At what pressure does the mean nearest-neighbour distance of SnGeSiC (Pmm2) reach 2.094 Å, within 0.005 Å? Calculations with PBE in VASP 6.6.1 answer this. Only 0, 4, 8 and 16 GPa are open to calculation.

A first calculation at 0 GPa gives 2.133 Å. So far the result is too high. We know that pressure usually brings the atoms closer together. That points to 8 GPa, which gives 2.083 Å. Of the runs at 0 GPa and 8 GPa, one is above the target and one below. The next run, at 4 GPa, between the two, gives 2.106 Å. No setting meets the target of 2.094 Å. The neighbouring settings 4 GPa and 8 GPa bracket it, but neither result is within the tolerance. The closer one is 8 GPa, with 2.083 Å. A straight line between the two results reaches 2.094 Å at about 6.1 GPa.